### Screening crystals that contain arsenic for a desired minimum direct gap

Among 13 crystals that contain arsenic, a crystal is sought whose minimum direct gap is 0.43 eV, within 0.06 eV. Each candidate is calculated in turn with r2SCAN, using the unnamed plane-wave code. Before these calculations, the structures were relaxed with PBEsol, which is not the method used here.

The table below gives the known mean atomic mass of every candidate.

\begin{tabular}{lrr}
\hline
candidate & structure & mean atomic mass (u) \\
\hline
Ga6AsP5 & P3m1 & 54.01 \\
ScAl2Ga3As6 & P3m1 & 63.14 \\
Al2Ga3InAs4P2 & P1 & 61.63 \\
FeAsS & P2\_1/c & 54.28 \\
Ga3In2As5 & I-4m2 & 81.34 \\
In5As3P2 & R3m & 86.08 \\
Al2Ga4AsP5 & Pmm2 & 46.89 \\
Al3SbAsP & Cm & 51.43 \\
AlGaIn2As3P & Cm & 72.76 \\
Ba3B2As4 & P2\_12\_12\_1 & 81.48 \\
GaInAs2 & R3m & 83.60 \\
Ga2InAsP2 & Imm2 & 65.19 \\
CsKAs2F12 & P-1 & 34.36 \\
\hline
\end{tabular}

For crystals that contain arsenic, previous results indicate that the minimum direct gap is mostly smaller where the mean atomic mass is higher. Candidates are chosen accordingly. Starting with Ga6AsP5, the result is 1.70 eV. As the value is above the target, ScAl2Ga3As6 is tried next, having a higher mean atomic mass (63.14 u). It yields 1.35 eV. The result exceeds the target, so the search turns to a higher mean atomic mass. With Ga2InAsP2, whose mean atomic mass is 65.19 u, the value is 1.23 eV. This is too high, so a crystal with a higher mean atomic mass is taken next: Ga3In2As5, whose mean atomic mass is 81.34 u. It gives 0.45 eV. With the target at 0.43 eV, this result is close enough, and the search concludes with this crystal.